Sought among 9 crystals that contain titanium: a refractive index of 3.6, within 0.1. Candidates are calculated one at a time with PBE in VASP.

Known minimum direct gaps of the candidates, taken from earlier calculations, are listed below.

| candidate | structure | minimum direct gap (eV) |
|---|---|---|
| BaSrTi2O6 | I4mm | 1.8 |
| Ca2ZrTiO6 | Pmm2 | 3.2 |
| Ti2SnPbO6 | R-3 | 2.1 |
| ZrTiGe2O8 | P2 | 2.7 |
| Mg2ZrTiO6 | Amm2 | 3.1 |
| LaTiSbO6 | P312 | 3.0 |
| Ba2HfTiO6 | P4mm | 2.5 |
| Sr2HfTiO6 | Pmm2 | 2.9 |
| TiSiC2 | R3m | 1.4 |

For crystals that contain titanium, earlier results link a larger minimum direct gap mostly to a lower refractive index. The choice of candidates follows this. First candidate: Ca2ZrTiO6, 2.1. Since the target is undershot, the next candidate is TiSiC2, whose minimum direct gap is smaller at 1.4 eV, and it returns 3.6. Match found after two runs: this crystal meets 3.6 within tolerance.